### Matching a target surface energy within films that contain tin

Question: which of 14 films that contain tin reaches a surface energy of 0.687 J/m², within 0.030 J/m²? I compute candidates one by one using MACE-MPA-0 in MACE. I start from the mean nearest-neighbour distances of the candidates, which earlier calculations provide:

```
candidate,crystal structure,film,mean nearest-neighbour distance (Å)
ZnSnO3(001),C2/m,12.0 Å,1.9772
Si2Ge2SnC(100),Imm2,7.2 Å,2.1791
GeSnO4(010),P2_1/c,9.9 Å,1.8917
SnSiO4(010),Cmmm,13.0 Å,1.8666
ZnSnTeC(11-20),R3m,3.8 Å,2.1633
Sn5Sb(010),Cm,12.1 Å,3.0434
Ag3Sn(100),Pmmn,9.8 Å,2.9893
Ba2Sn(010),Pnma,8.5 Å,3.4388
CuAuSn(100),I4/mmm,8.2 Å,2.7044
Sn3Te2S(10-10),P-3m1,11.2 Å,2.9273
Mn3Sn(0001),P6_3/mmc,6.4 Å,2.6705
CsRbSnBr6(110),F-43m,11.8 Å,2.8952
NiCu2Sn(100),Pmn2_1,8.5 Å,2.5948
ZnSnP2(110),I-42d,6.0 Å,2.4123
```

Within films that contain tin, earlier results link a larger mean nearest-neighbour distance to a lower surface energy in most cases. I let this steer the search.

1. Starting with Mn3Sn(0001), I obtain 1.217 J/m².
2. Too high. I pick Ba2Sn(010), with a larger mean nearest-neighbour distance of 3.4388 Å, and get 0.411 J/m².
3. From a straight line through the two latest results, the target lies near a mean nearest-neighbour distance of 3.1757 Å. Sn5Sb(010), with 3.0434 Å, is closest and gives 0.317 J/m².
4. The result of Sn5Sb(010) moved away from the target, against the rule of thumb, so the mean nearest-neighbour distance is not all that counts. Since the value falls short, I move to a smaller mean nearest-neighbour distance and choose CuAuSn(100) (2.7044 Å). The result is 0.667 J/m².

This is the crystal I was looking for, so the search ends here.